The lattice parameter a of HfN (rock salt) should come to 4.5509 Å (tolerance 0.0030 Å). The share of Hf replaced by Zr is varied, and each setting is calculated with PBEsol in the unnamed code. Runs can be done only at 0, 25, 50, 75 and 100 %.

Beginning with 50 %, the value comes out at 4.5269 Å. With the value below target, the next run goes to 25 % to see the trend. It gives 4.5142 Å. The last two runs, joined by a straight line, put the target near 97 %. Next is 100 %, the nearest available, with 4.5521 Å. Target reached, and the search ends after three runs.